### Search for the strain along [110] under uniaxial stress that gives BP (zinc blende) the wanted uniaxial stress

Here the question is at what strain along [110] under uniaxial stress the uniaxial stress of BP (zinc blende) comes to -6.8 GPa within 0.7 GPa, and it is answered by GFN1-xTB calculations run in tblite 0.8.0. Only the settings -2, -1, +1 and +2 % were accessible in the calculations.

The search begins at -1 %, where the result is -3.4 GPa. Because more stretching needs more tensile stress, a result that is too high points to -2 % as the next setting. That run gives -6.9 GPa. With this value inside the tolerance, the search is complete. An interpolation between the runs places the exact value of -6.8 GPa at roughly -1.97 %.